Finding the biaxial strain in the (0001) plane that gives Si4SnC5 (R3m) the wanted band gap

We want the biaxial strain in the (0001) plane at which Si4SnC5 (R3m) has a band gap of 0.58 eV, within 0.04 eV. The calculations for this are done with PBEsol in VASP. The available settings are -1.5, 0, +1.5 and +3 %, and runs can only be done at these values.

At 0 %, the first calculation gives 0.68 eV. Since the value is too high and we do not yet know which way to go, we add a run at -1.5 %, which gives 0.49 eV. No setting hits the target of 0.58 eV. It falls between the results for -1.5 % and 0 %, which sit next to each other, yet both miss by more than the tolerance. The nearest result comes from -1.5 %: 0.49 eV. Drawing a straight line between the two gives an estimate of about -0.8 %.